This search uses PBEsol in ABINIT to find out at which pressure the band gap of HfO2 (P2_1/c) comes to 4.11 eV, within 0.03 eV. Runs can be done only at 0, 3, 6 and 12 GPa, and at no other settings.

At 0 GPa, the first result is 3.97 eV. Run one used an extreme setting, and its value was too low. That leaves settings on one side only, and 3 GPa comes next, giving 4.04 eV. A linear estimate from the last two runs points to about 6.0 GPa. The closest setting we can use is 6 GPa, and it gives 4.17 eV. No setting hits the target. 3 GPa and 6 GPa are neighbouring settings whose results bracket 4.11 eV, but neither is within tolerance. The closer one is 6 GPa, at 4.17 eV, and a straight line between the two results crosses 4.11 eV at about 4.6 GPa.